For WPb2 (P6_222) I wanted the biaxial strain in the (0001) plane at which the strain normal to the plane reaches −2.05 %, within 0.20 %. I searched for it with PET-MAD-S 1.6 calculations in UPET. The settings are limited to -2, -1, +1 and +2 %, so any run has to use one of them.

I began with a run at +1 % and got −0.83 %. The current value is too high. A crystal that is stretched in a plane usually gets thinner across it, so I chose +2 % as the next setting. It gave −1.98 %. Since this lies within the tolerance, no further runs were needed. The search took two runs in total.